Selecting among films that contain arsenic by ionisation energy

The aim is to find which of 11 films that contain arsenic has an ionisation energy of 4.87 eV, to within 0.03 eV. The ionisation energy is calculated with PBE in SIESTA, one candidate at a time.

The following table lists the band gap of the candidates, drawn from calculations carried out earlier.

```
candidate           crystal structure                     film  band gap (eV)
BaZn2As2(101)                  I4/mmm                   11.7 Å          0.561
GaIn2As3(11-20)                     –  11 Å, As at the surface          0.769
GaIn5As6(010)                      Cm                   19.4 Å          0.340
GaInAs2(11-20)                    R3m                    8.4 Å          1.057
GaIn3As4(11-20)                   R3m                   10.8 Å          0.731
Al3Ga2AsP4(11-20)                 R3m                    5.9 Å          0.428
Al2Ga2InAs5(11-20)                R3m                    8.2 Å          1.195
Al2InAs3(11-20)                  P3m1                    8.3 Å          1.264
AlIn2SbAs2(11-20)                P3m1                    8.7 Å          1.084
AlGa2SbAs2(100)                  Imm2                    4.2 Å          1.158
LiMnAsO4(100)                     I-4                   12.4 Å          1.565
```

Previous work on films that contain arsenic shows that a larger band gap usually goes with a higher ionisation energy. Within films that contain arsenic, this serves as a guide when choosing which candidate to calculate.

1. The first calculation, for Al2Ga2InAs5(11-20), yields 5.01 eV.
2. Too high, so the search moves to a smaller band gap. GaInAs2(11-20), at 1.057 eV, yields 4.87 eV.

Being within the tolerance, this crystal satisfies the search, and no further candidates are examined.